Using GPAW 26.7.0 with GLLB-SC, runs for PbTiO3 (P4mm) at different values of strain along [001] under uniaxial stress are made until the minimum direct gap comes within 0.020 eV of 3.679 eV. No relaxation was part of these runs. The structures had already been relaxed with PBEsol. Runs can be done at -1.5, 0, +1.5 and +3 % only.

The search starts at 0 %, which gives 3.797 eV. The value lies above the target. Since one run cannot tell which direction helps, a second is made at +3 %, with 4.052 eV. Fitting a straight line to the last pair of runs points to about -1.4 %. At -1.5 %, the nearest setting on offer, the result is 3.670 eV. Close enough to 3.679 eV. Done after three runs.